### Adjusting pressure to reach a chosen lattice parameter c in HfNbNi2 (P4/mmm)

Calculations with PBEsol in Quantum ESPRESSO were used to find the pressure that brought the lattice parameter c of HfNbNi2 (P4/mmm) to 6.248 Å, within 0.005 Å. The runs were limited to 0, 3, 6 and 9 GPa. No other settings were possible.

Started at 0 GPa. Result: 6.295 Å.
So far the result was too high. It is known that pressure usually shortens the lattice parameters. On that basis 3 GPa was chosen next. It gave 6.264 Å.
Still short of the target after a step in the right direction, so the setting was moved on to 9 GPa. Result: 6.212 Å.
A linear estimate placed the target at about 4.8 GPa. The run was made at 6 GPa instead, as the nearest possible setting, and gave 6.237 Å.
The search stopped without success. Runs at the neighbouring settings 3 GPa and 6 GPa fell on either side of the target, 6.248 Å, both outside the tolerance. 6 GPa was the closer, with 6.237 Å. By linear interpolation the target corresponded to about 4.8 GPa.

The table below records every run, in the order in which it was carried out.

```
pressure (GPa)	c (Å)
0	6.295
3	6.264
9	6.212
6	6.237
```